The target is an electronic permittivity of 2.9, with a tolerance of 0.1, among 16 crystals that contain lithium. Each candidate is calculated separately with PBE in Quantum ESPRESSO 7.5. Here is the band gap of each candidate, taken from earlier calculations:

\begin{tabular}{lr}
\hline
candidate & band gap (eV) \\
\hline
Li2O (antifluorite) & 4.99 \\
Cs2LiLuCl6 (Fm-3m) & 5.39 \\
LiGaO2 (R-3m) & 3.78 \\
LiCuCl2 (P3m1) & 1.43 \\
Li4HCl3 (Pm-3m) & 4.79 \\
Li4SeS (P4/mmm) & 2.98 \\
Li2S (antifluorite) & 3.39 \\
LiBr (NiAs type) & 4.89 \\
NaLiSe (half-Heusler) & 2.50 \\
CaLiInF6 (P-31c) & 5.50 \\
NaLiPtH4 (I-4m2) & 2.19 \\
LiF (rock salt) & 8.91 \\
NaLiH2 (P4/mmm) & 3.72 \\
LiCl (zinc blende) & 5.95 \\
Na3LiH4 (Pm-3m) & 3.53 \\
Li4SeS (R-3m) & 3.00 \\
\hline
\end{tabular}

In earlier results for crystals that contain lithium, the band gap and the electronic permittivity mostly move in opposite directions. A larger band gap therefore points to a lower electronic permittivity, and that guides the choice. Starting with NaLiSe, the calculated electronic permittivity is 4.1. Too high. The next candidate is CaLiInF6, whose band gap is larger at 5.50 eV, and it gives 2.2. A linear estimate from the last two points places the target near a band gap of 4.39 eV. The nearest candidate left is Li4HCl3 (4.79 eV), which gives 3.1. A straight line through the last two results puts the target at a band gap of about 4.95 eV. Of the remaining candidates, Li2O comes closest with 4.99 eV, and it gives 2.9. This is close enough to 2.9, and the search ends here after four runs.